For InAlN2 (Cm), the strain along [100] under uniaxial stress is varied until the uniaxial stress reaches 4.90 GPa within 0.60 GPa. Each run is an LDA calculation in GPAW. At present, the runs are limited to -3, -1.5, +1.5 and +3 %.

At −3 %, the starting run gives −6.65 GPa. So far the result is too low, and more stretching needs more tensile stress. This points to −1.5 % as the next setting. It gives −3.32 GPa. A straight line through the last two runs reaches the target at about +2.2 %. The nearest available setting is +1.5 %, which gives 3.28 GPa. That step moved in the right direction without reaching the target. A run at +3 %, further on, gives 6.48 GPa. Neither +1.5 % nor +3 % gives a result within the tolerance, even though these neighbouring settings enclose the target of 4.90 GPa. The better of the two is +3 %, at 6.48 GPa. A linear estimate between them puts the target at about +2.3 %.

All runs from the description above are collected here in the order of execution.

\begin{tabular}{lr}
\hline
strain (\%) & uniaxial stress (GPa) \\
\hline
-3 & -6.65 \\
-1.5 & -3.32 \\
1.5 & 3.28 \\
3 & 6.48 \\
\hline
\end{tabular}